This brief looks for the pressure at which HgTe (zinc blende) has an elastic constant C11 of 77.37 GPa, to within 2.00 GPa. The calculations use PBEsol and are run with VASP. For reference, the available settings are 0, 2, 4, 6 and 8 GPa, and no others.

The first run, at 0 GPa, gives 52.55 GPa. Since the first run already used the outermost setting and fell short, only one side of the range is left to try. With 4 GPa, the value comes out at 70.22 GPa. A linear estimate from the last two runs puts the target near 5.6 GPa. The closest setting that can be used is 6 GPa, and it gives 78.29 GPa. The result meets the target within the tolerance, which ends the search after three runs.